## Searching crystals that contain copper for a given formation energy

Problem: find a crystal among 14 crystals that contain copper with a formation energy of 0.302 eV/atom, within 0.050 eV/atom. Method: calculate the formation energy with SevenNet-0 in SevenNet 0.13.0, candidate by candidate.

For each candidate the mean nearest-neighbour distance is already known from earlier calculations:

| candidate | structure | mean nearest-neighbour distance (Å) |
|---|---|---|
| NiCu4AgSn2 | Pm | 2.6374 |
| In4Ni5Cu3 | P3m1 | 2.5944 |
| CuRu | WC type | 2.6294 |
| ZnCuSn2O6 | R3 | 2.0479 |
| Ni3Cu | Cmmm | 2.4130 |
| HfTiCu3 | P4mm | 2.6316 |
| Al5Cu3Ag2 | C2/m | 2.5046 |
| CuW | R-3m | 2.6984 |
| Nb2Cu3Ag | P3m1 | 2.6992 |
| Ga2Cu2Se3S | I4/mmm | 2.5919 |
| CaCuSe2 | P4/mmm | 2.6037 |
| TiZnCu2Se4 | I-42m | 2.4436 |
| GaCdCuS3 | Cc | 2.3381 |
| BeCu3Te4 | P-43m | 2.4833 |

Earlier results for crystals that contain copper show that those with a larger mean nearest-neighbour distance mostly have a higher formation energy. This guides the choice.

For the first candidate, GaCdCuS3, the calculation gives -0.579 eV/atom. To bring the value up, we pick a crystal whose mean nearest-neighbour distance is larger: CuW, at 2.6984 Å. The result is 0.281 eV/atom. This crystal meets the target of 0.302 eV/atom within the tolerance, so it is the one we wanted.